The density of ZrNbO4 (P-4m2) is to be brought to 6.16 g/cm³, within 0.01 g/cm³, by choosing the biaxial strain in the (110) plane. MACE-MPA-0 calculations in MACE 0.3.16 are used. The possible settings are -1.5, -1, -0.5 and 0 %. Values between them were not calculated.

At 0 %, the first result is 6.07 g/cm³.
So far the value was too low. The search moved to −1 % because stretching a crystal usually lowers its density. This run gave 6.16 g/cm³.
The value is within the tolerance of the target, so the search stopped.